# Searching for a wanted mean nearest-neighbour distance across crystals of space group Cm that contain phosphorus

The task is to pick, from 13 crystals of space group Cm that contain phosphorus, a crystal whose mean nearest-neighbour distance is 2.722 Å, give or take 0.010 Å. Each candidate is calculated in turn with SevenNet-l3i5, using SevenNet 0.13.0.

For each candidate, the mean atomic mass is already available. The table below lists it.

```
candidate,mean atomic mass (u)
Ga4Sb2AsP,78.5
GaAlP2,39.7
GaIn5Sb2As3P,95.3
Ga7SbAs2P4,63.1
AlGa4SbAs2P2,63.9
CuAgSi4P6,39.1
GaIn5Sb5P,107.0
Al4In4SbAs3P4,64.9
Al2GaIn5As2P6,64.6
TaWMoAsP2,99.6
AlIn2As2P,72.9
TaNbP2,84.0
Ga5As2PN2,55.7
```

When we choose among the candidates, a pattern from earlier results helps. In crystals of space group Cm that contain phosphorus, those with a higher mean atomic mass mostly also have a larger mean nearest-neighbour distance. To begin, we calculate GaAlP2 and obtain a mean nearest-neighbour distance of 2.375 Å. Since the value is too low, a crystal with a higher mean atomic mass is chosen next. This is TaNbP2, with 84.0 u, and it gives 2.534 Å. Too low, so next comes GaIn5Sb5P with a higher mean atomic mass of 107.0 u, giving 2.720 Å. Because this result is within the tolerance, this crystal is the one we were looking for.